Search among crystals that contain manganese for a crystal with a specified Fermi velocity

From 8 crystals that contain manganese, a crystal with a Fermi velocity of 4.997 ×10⁵ m/s, within 0.100 ×10⁵ m/s, was sought. Each candidate was calculated individually with r2SCAN in the unnamed plane-wave code. Known values of the mean atomic mass for all candidates were as follows.

| candidate | structure | mean atomic mass (u) |
|---|---|---|
| MnAlNiRh | Pmmm | 61 |
| MnAlNi2 | Heusler | 50 |
| MnZn3 | Cu3Au type | 63 |
| Mn3Fe | Cu3Au type | 55 |
| MnNi2Ge | Heusler | 61 |
| MnHg | CsCl type | 128 |
| MnInNi2 | Heusler | 72 |
| MnGaNi2 | Heusler | 61 |

Among crystals that contain manganese, earlier results showed that the Fermi velocity was mostly higher where the mean atomic mass was higher, and candidates were chosen accordingly.

The first candidate was Mn3Fe, for which the Fermi velocity came out as 3.738 ×10⁵ m/s. The value was below the target. A crystal with a higher mean atomic mass, MnZn3 at 63 u, was calculated next and yielded 6.558 ×10⁵ m/s. Since the value exceeded the target, the next candidate had a lower mean atomic mass. This was MnNi2Ge (61 u), which gave 5.056 ×10⁵ m/s. This value agreed with the target of 4.997 ×10⁵ m/s within the tolerance, and the crystal was taken as the one sought.